Finding a target volume per atom among crystals that contain aluminium

Among 10 crystals that contain aluminium, I searched for one with a volume per atom within 0.5 Å³ of 16.4 Å³, calculating the candidates one at a time with PBE in VASP.

I already had the mean atomic mass for each candidate, as given below.

```
candidate          mean atomic mass (u)
Al3S4I (I-43m)                     42.0
ZrAl3N4 (Pm-3m)                    28.5
Al4H (R-3m)                        21.8
Al3Bi2O (Amm2)                     85.8
Al2GaP3 (P-3m1)                    36.1
Al3GaSb4 (Pmm2)                    79.7
LuAl3N4 (Pmn2_1)                   39.0
AlSi2B4 (C2/m)                     18.1
Al3Pt (P-3m1)                      69.0
TiAl6Ni5 (P4/mmm)                  41.9
```

Among crystals that contain aluminium, earlier results show that those with a higher mean atomic mass mostly have a larger volume per atom. I used this to guide the choice.

I started with Al3S4I, which gives 19.1 Å³. Since the result is too high, the next candidate has a lower mean atomic mass. I chose ZrAl3N4 (28.5 u), which gives 9.9 Å³. A straight line through the last two results puts the target at a mean atomic mass of about 38.0 u. Of the remaining candidates, LuAl3N4 comes closest (39.0 u), and it gives 12.0 Å³. Since the result is too low, the next candidate has a higher mean atomic mass. I chose TiAl6Ni5 (41.9 u), which gives 12.8 Å³. Outcome of the search: no crystal found. Judging from the results and the rule I followed, the mean atomic mass of the wanted crystal should lie between 41.9 u and 42.0 u, yet no remaining candidate has a value there. Closest result: Al3S4I, 19.1 Å³.